Aim of this experiment: find the share of Al replaced by Ga that brings the transverse speed of sound of Al4SbAs3 (Pmm2) to 3.062 km/s (tolerance 0.010 km/s). Method: PBEsol, as implemented in VASP 6.6.1. For this question, only the settings 0, 25, 50 and 75 % are open to us in the runs.

Run 1 is made at 25 %. Result: 2.951 km/s. The value is below the target. A single run does not show the direction, so we try 50 % next and obtain 2.854 km/s. The direction was wrong. We therefore go to 0 %, on the opposite side, and obtain 3.062 km/s. The result is within the tolerance, which completes the search. In total we made three runs.

All of the runs discussed so far are gathered below, in the order in which they were made.

\begin{tabular}{lr}
\hline
share replaced (\%) & transverse speed of sound (km/s) \\
\hline
25 & 2.951 \\
50 & 2.854 \\
0 & 3.062 \\
\hline
\end{tabular}